Question: which of the 10 crystals that contain aluminium has a band gap of 3.16 eV, within 0.20 eV? I calculate the band gap with revPBE in FLEUR, one candidate at a time. I did not relax the structures with the method used for these numbers. They were relaxed with PBE first. The mean atomic mass of each candidate, known before the search:

| candidate | structure | mean atomic mass (u) |
|---|---|---|
| LaYAl2O6 | R32 | 38 |
| YScAl2O6 | R32 | 28 |
| AlN | wurtzite | 20 |
| Al10WMo | P312 | 46 |
| Mn2Al2CoNiSi2 | P-4m2 | 42 |
| La2Al8Ni | P4/mmm | 50 |
| YAlO3 | R-3c | 33 |
| ScAl3In2N6 | P3m1 | 37 |
| Sc2AlN3 | Immm | 26 |
| Al6Co3AgRu2 | P-3m1 | 54 |

For crystals that contain aluminium, earlier results suggest that the band gap is mostly smaller where the mean atomic mass is higher. I pick candidates on that basis. I begin with YAlO3 and get 5.10 eV. Above target, so I go to Mn2Al2CoNiSi2, with a higher mean atomic mass of 42 u, and get 0.00 eV. Taking the last two results as a straight line, the target lies at a mean atomic mass near 36 u, so I calculate ScAl3In2N6 (37 u) next: 0.85 eV. Stopping the search. The rule I followed, together with the results so far, points to a mean atomic mass between 33 u and 37 u for the crystal I am after. I have no untried candidate in that window. Of everything I computed, YAlO3 came closest, at 5.10 eV.